# Matching a desired maximum atomic spin moment among crystals that contain tin

Which of 13 crystals that contain tin has a maximum atomic spin moment of 1.9 μB, within 0.1 μB? To find out, the maximum atomic spin moment is calculated with r2SCAN+rVV10 in VASP 6.6.1, one candidate at a time. The crystal structures used here had previously been brought to equilibrium with PBE+D3(BJ). Previous calculations supply the starting point here, namely the density of states near the Fermi level of each candidate:

```
candidate	DOS within 0.2 eV of the Fermi level (states/eV per atom)
VSnSe4 (P2/m)	0.5
VSnTe4 (P3m1)	0.6
CuSn3O4 (P4mm)	0.1
VSnSe4 (C2/m)	0.5
VSnSe4 (P3m1)	0.4
VSnSe2S2 (P3m1)	0.4
VSn2Se6 (P-3m1)	0.3
VSnSe4 (P-3m1)	0.4
VSnTe4 (P2/m)	0.6
VSnSe3S (P3m1)	0.4
VSn2Se3S3 (Cm)	0.3
VSnTe4 (P-3m1)	0.6
VSn2S6 (C2/m)	0.2
```

Among crystals that contain tin, the density of states near the Fermi level and the maximum atomic spin moment tend to rise together in earlier results, so a higher density of states near the Fermi level points to a larger maximum atomic spin moment. This helps decide where to look.

The first candidate is VSn2Se3S3, and its maximum atomic spin moment comes out at 1.3 μB.

Being too low, the result points towards a higher density of states near the Fermi level, so VSnTe4 (P3m1) is tried next. Its density of states near the Fermi level is 0.6 states/eV per atom, and it yields 1.9 μB.

That is within the tolerance, so this crystal is the one the search was looking for, found after two runs.